Among 10 crystals that contain selenium, one with a Debye temperature of 348.6 K, within 5.0 K, was sought by calculating candidates in sequence with VASP 6.6.1 and PBEsol.

For each candidate, the volume per atom was already available from earlier calculations. These values are as follows.

```
candidate	structure	volume per atom (Å³)
Zn4TeSeS2	Pmm2	22.0
NbCu3Se4	P-43m	21.9
Zn2TeSe	Pmc2_1	25.1
Zn2SeS	R-3m	17.1
Al2Au2SeS3	C2	20.8
ZnIn2Se2S2	Cmm2	25.0
CaMgInAgSe4	I-4	28.6
ZnHg3Se4	P-43m	27.2
Mg2Cd3Se5	I-4m2	27.4
SnPb3Se4	Cmmm	27.9
```

Earlier results show a tendency among crystals that contain selenium: a larger volume per atom mostly goes with a lower Debye temperature. This served as a guide for the choice.

A first calculation for Zn2TeSe gave 242.5 K. With the result too low, a smaller volume per atom was called for, and Zn2SeS (17.1 Å³) came next, giving 349.3 K. That places the crystal within the tolerance, and the search among the candidates ended there.